## A search over crystals that contain strontium for a given Young's modulus

Which of these 11 crystals that contain strontium has a Young's modulus of 165.0 GPa, within 7.0 GPa? To find out, I calculate the Young's modulus for one candidate at a time with PBEsol in the unnamed plane-wave code.

From earlier calculations, the formation energy of each candidate is already known. Here they are:

| candidate | structure | formation energy (eV/atom) |
|---|---|---|
| Sr2TiTaNi2As4 | C222 | -0.778 |
| Sr3Fe2O5 | Immm | -2.180 |
| BaSrHfSnO6 | P4_2/mmc | -2.860 |
| SrTi2GeO6 | P4/mmm | -2.660 |
| Sr2ScNbO6 | P4/mmm | -3.152 |
| SrZrSi2 | Amm2 | -0.490 |
| SrNiGe3 | I4mm | -0.531 |
| BaSrMg4Sb4 | P2/m | -0.773 |
| SrCaTi2O6 | Fm-3m | -3.219 |
| Sr2SiGeN4 | I-4 | -0.961 |
| SrMg2AlIn | I4mm | -0.218 |

For crystals that contain strontium, earlier results suggest that the formation energy and the Young's modulus mostly move in opposite directions: a higher formation energy tends to mean a lower Young's modulus. I chose the candidates with this in mind. The first calculation, for BaSrMg4Sb4, gave 64.8 GPa. That is too low, so the next candidate has a lower formation energy: Sr3Fe2O5, with -2.180 eV/atom. It gave 163.9 GPa. That matches the target of 165.0 GPa within the tolerance, so this is the crystal I was looking for. It took two runs to find it.